# Target density of states near the Fermi level for ZrHfN (Cmmm): search over thickness of a film with (100) faces

At which thickness of a film with (100) faces does the density of states near the Fermi level of ZrHfN (Cmmm) come to 0.61 states/eV per atom, within 0.01 states/eV per atom? Calculations with r2SCAN in VASP are used to answer this. Runs can be performed at 3.7, 7.5, 11.2 and 15 Å, and at no other setting.

At 15 Å, the first run yields 0.56 states/eV per atom. The first run used the extreme setting at one end of the available range, and its value was already too low. Only settings on one side of it could therefore raise the value, and the next run used 7.5 Å, which gave 0.63 states/eV per atom.

With the target between the results at 7.5 Å and 15 Å, 11.2 Å is chosen next. The result is 0.61 states/eV per atom. The result agrees with the target of 0.61 states/eV per atom within the tolerance, so no further runs were made.